The study searches 10 crystals of space group P4/mmm for one with a density of states near the Fermi level of 0.62 states/eV per atom, within 0.02 states/eV per atom. We compute the density of states near the Fermi level for one candidate after another, using PBEsol in CP2K. The following table collects the mean nearest-neighbour distance of the candidates, taken from earlier calculations.

```
candidate	mean nearest-neighbour distance (Å)
TaSnPb2O6	2.1820
Ba2TiNbO6	2.1819
CaNb2PbO6	2.1640
TaCo2Rh	2.5960
Al2NiRu	2.5421
Hf2SN	2.4095
TiTaC2	2.1763
CdSb	2.9173
NbCo2Ni	2.5347
AuPt	2.8072
```

Earlier work on crystals of space group P4/mmm shows the density of states near the Fermi level mostly rising together with the mean nearest-neighbour distance, so candidates with a larger mean nearest-neighbour distance are expected to have a higher density of states near the Fermi level. For Hf2SN, the first candidate, we obtain a density of states near the Fermi level of 0.48 states/eV per atom. The value falls short, so we move to TaCo2Rh, with a larger mean nearest-neighbour distance of 2.5960 Å. It returns 0.81 states/eV per atom. A linear estimate from the last two results suggests a mean nearest-neighbour distance of about 2.4886 Å. Among those left, NbCo2Ni is closest with 2.5347 Å. Its result is 0.62 states/eV per atom. This crystal meets 0.62 states/eV per atom, and the search concludes.